One of 10 crystals of space group Pm-3m that contain tellurium is to be found whose mean nearest-neighbour distance is 3.1990 Å, to within 0.0100 Å. SevenNet-l3i5 calculations in SevenNet 0.13.0 treat one candidate at a time. Known beforehand is the mean atomic mass of every candidate:

| candidate | mean atomic mass (u) |
|---|---|
| Y4PTe3 | 96 |
| Te5S3 | 92 |
| Te3Se5 | 97 |
| Pb4TeS3 | 132 |
| Sr4Te3Se | 102 |
| Pb4Te3S | 155 |
| SnPb3Te4 | 156 |
| Sn3PbTe4 | 134 |
| Ca4Te3Se | 78 |
| Te | 128 |

Since earlier results for crystals of space group Pm-3m that contain tellurium mostly pair a higher mean atomic mass with a larger mean nearest-neighbour distance, the search is guided by the mean atomic mass. The search starts with Pb4Te3S, which gives 3.2290 Å. Too high, so next a crystal with a lower mean atomic mass: Sn3PbTe4, at 134 u. It gives 3.2266 Å. Since the value is too high, the next candidate has a lower mean atomic mass: Te, with 128 u. Result: 3.1969 Å. This is the crystal sought, and the search stops here after three runs.